**Tuning the density of W2Mo2Te5S3 (Pm) by changing the strain along [100] under uniaxial stress**

For W2Mo2Te5S3 (Pm), we looked for the strain along [100] under uniaxial stress at which the density was 7.33 g/cm³, give or take 0.01 g/cm³. We ran optB88-vdW in CP2K 2026.2 at one setting after another. We could only run calculations at -1.5, -0.75, 0, +0.75 and +1.5 %, so we limited the search to these settings.

We started at -1.5 % and got 7.42 g/cm³. At this point the value was too high. We knew that stretching a crystal usually lowers its density, so we chose -0.75 % as the next setting, on the side that this pointed to. It gave 7.39 g/cm³.

A straight line through the last two runs reached the target at about +0.75 %. The nearest setting available was +0.75 %, which gave 7.33 g/cm³. The value lay within the tolerance, and the search was complete after three runs.